This workflow looks for the strain along the line at right angles to a shortest lattice vector under uniaxial stress that brings the mean nearest-neighbour distance of Sn3Se2S4 (single layer) to 2.6273 Å, allowing a deviation of 0.0008 Å, and answers the question with PET-OMat-S calculations in UPET. Calculations are limited to a fixed set of settings, namely -0.75, 0, +0.75 and +1.5 %.

The initial run is made at 0 % and returns 2.6223 Å. The value obtained so far is too low. Because stretching a crystal usually moves its atoms apart, the search moves to +1.5 %, which gives 2.6326 Å.

Drawing a straight line through the two most recent results puts the target near +0.73 %, so the next run uses the closest available setting, +0.75 %, and obtains 2.6273 Å. The result is within the tolerance, so the workflow accepts it and stops the search.